Search over 13 crystals that contain germanium for a volume per atom of 8.7 Å³, to within 0.6 Å³. Calculations: PBE in Quantum ESPRESSO, one crystal at a time. Each candidate's mean atomic mass, known beforehand, is listed below.

| candidate | structure | mean atomic mass (u) |
|---|---|---|
| Ge3TeSeS | P3m1 | 76.1 |
| MgZnSiGeO6 | R3 | 28.6 |
| GeO2 | R32 | 34.9 |
| Si8GeSn | R3m | 41.6 |
| SiGe3Pb4C8 | I-4m2 | 73.2 |
| GeNi2O4 | I-42m | 36.3 |
| Ge3SnO8 | C2/m | 38.7 |
| Ge3SnO8 | Pmmm | 38.7 |
| Si6GeSnO16 | Fmmm | 25.7 |
| Ge4Te2SeS | Pmm2 | 82.1 |
| Si5Ge | P3m1 | 35.5 |
| In2GeSnO7 | Cm | 48.5 |
| NiPdSiGe | Pmm2 | 66.5 |

For crystals that contain germanium, a higher mean atomic mass has mostly gone with a larger volume per atom in earlier results. This guides the choice here.

First candidate: Ge4Te2SeS, volume per atom 25.2 Å³. Since the last result is too high, tried Si6GeSnO16 (a lower mean atomic mass, 25.7 u) and got 8.8 Å³. Match found: this is the crystal that was looked for. Search closed.